The aim is to find which of 13 films with (10-10) faces has an ionisation energy of 4.7 eV, within 0.1 eV. The ionisation energy is calculated for one candidate at a time with r2SCAN in GPAW.

The band gap of each candidate is known from earlier calculations and is listed below.

```
candidate        crystal structure             film  band gap (eV)
Mg4PBr5(10-10)               P-62m            6.8 Å           3.16
AlP(10-10)                wurtzite           10.0 Å           2.18
MgTe(10-10)               wurtzite            7.9 Å           3.13
HgTe(10-10)               wurtzite            8.0 Å           1.01
Cd3TeSe2(10-10)             P6_3mc            3.8 Å           1.88
AlInO3(10-10)             P6_3/mmc            5.7 Å           2.11
ZnO(10-10)                wurtzite            8.5 Å           1.40
InAs(10-10)               wurtzite           11.2 Å           0.87
GaSb(10-10)               wurtzite           14.9 Å           0.67
SiGe(10-10)               wurtzite  6.8 Å, H-capped           1.28
GeSn(10-10)               wurtzite  3.7 Å, H-capped           1.59
ZnSe(10-10)               wurtzite            3.5 Å           2.81
Cd2SeS(10-10)               P6_3mc           11.0 Å           1.21
```

The choice is guided by earlier results for films with (10-10) faces: a higher ionisation energy is mostly found where the band gap is larger.

Starting with ZnO(10-10), the result is 5.9 eV. To bring the value down, GaSb(10-10) is calculated next, with a smaller band gap of 0.67 eV. It yields 4.7 eV. The value falls inside the tolerance. This is the crystal the search was for.